We look for the strain along [0001] under uniaxial stress that brings the Fermi velocity of BaSi2 (CdI2 type) to 5.679 ×10⁵ m/s. A deviation of 0.010 ×10⁵ m/s is allowed. The method is r2SCAN, in VASP 6.6.1. The choice of setting is limited to -2.4, -1.2, 0, +1.2 and +2.4 %.

The calculation at 0 % comes first. It gives 5.655 ×10⁵ m/s. The value is below the target. The direction is not yet known. A second run at +2.4 % gives 5.611 ×10⁵ m/s.

The last two runs give a straight line. It reaches the target at about -1.3 %. We run at -1.2 %, the nearest setting, and get 5.708 ×10⁵ m/s. The search ends without a match. 5.679 ×10⁵ m/s falls between the results of the neighbouring settings -1.2 % and 0 %, but neither is within the tolerance. The closest is 0 %, at 5.655 ×10⁵ m/s. Interpolating in a straight line gives about -0.5 %.